**Tuning the band gap of Ga2AsP (P3m1) through the shear strain between [11-20] and [1-100]**

Using PBEsol in the unnamed plane-wave code, we determine the shear strain between [11-20] and [1-100] at which Ga2AsP (P3m1) attains a band gap of 0.72 eV, to within 0.01 eV. We compute this quantity only at 0, +1.5, +3 and +4.5 %.

We start at 0 % and obtain 0.83 eV. The search starts at one end of the range, where the value turns out too high. The remaining settings all lie on one side, and the run with +3 % returns 0.71 eV.

This result lies within the tolerance, and the search ends. An interpolation between the calculated points reaches 0.72 eV exactly at about +2.75 %.